This section asks which of 10 crystals of space group Fmmm reaches a density of 3.7 g/cm³, to within 0.4 g/cm³. Candidates are calculated one by one with PBE in VASP 6.6.1.

The mean atomic mass of each candidate is already known and listed below.

```
candidate  mean atomic mass (u)
Li                            7
In                          115
SnSe2                        92
Ba                          137
B2AsH2                       20
Ta3P2                       121
HgH                         101
WSe2                        114
Cu                           64
Au                          197
```

The choice of candidates rests on earlier results for crystals of space group Fmmm. In these, the density is mostly higher where the mean atomic mass is higher.

Beginning with Li, the calculated density is 0.6 g/cm³. Since the result is too low, Cu is chosen next for its higher mean atomic mass of 64 u. It yields 8.4 g/cm³. A straight line through the last two points indicates a mean atomic mass of about 30 u, and B2AsH2, whose mean atomic mass of 20 u is the nearest among the rest, returns 3.8 g/cm³. This crystal is therefore the one that was sought.